Finding the strain along [001] under uniaxial stress that gives InSb (zinc blende) a chosen volume per atom

For InSb (zinc blende), the question is at which strain along [001] under uniaxial stress the volume per atom reaches 36.48 Å³, within 0.02 Å³. Calculations with PET-OMat-S in UPET 0.3.1 answer it one run at a time. Only the following settings can be computed: -2, -1, 0, +1 and +2 %.

The search opens at +2 %, with a result of 36.69 Å³. With the current result too high, physics offers a clear hint: stretching a crystal usually gives it more volume. Following that hint, the search moves to 0 %, which gives 36.48 Å³. At 0 % we get 36.48 Å³, close enough to 36.48 Å³. The search is complete after two runs.